The task is to find, among 8 crystals of space group I4_1/amd, one with a net spin moment per atom of 2.2 μB to within 0.1 μB. I run r2SCAN in VASP for one candidate after another. I took the structures from an earlier relaxation with PBEsol. The table gives the density of states near the Fermi level of each candidate, taken from earlier calculations.

```
candidate  DOS within 0.2 eV of the Fermi level (states/eV per atom)
LiFeS2                                                           0.4
FeB                                                              0.6
LiFeO2                                                           0.2
FeNi                                                             0.8
VO2                                                              0.5
LiFeSe2                                                          0.4
FePt                                                             0.7
FeCo                                                             0.9
```

Among crystals of space group I4_1/amd, a higher density of states near the Fermi level has mostly gone with a larger net spin moment per atom in earlier results, and this guides my choice. First I calculate FeNi and get 1.8 μB. That is too low, so I take a crystal with a higher density of states near the Fermi level next: FeCo, whose density of states near the Fermi level is 0.9 states/eV per atom. It gives 2.2 μB. That matches the target of 2.2 μB within the tolerance, and I stop after two runs.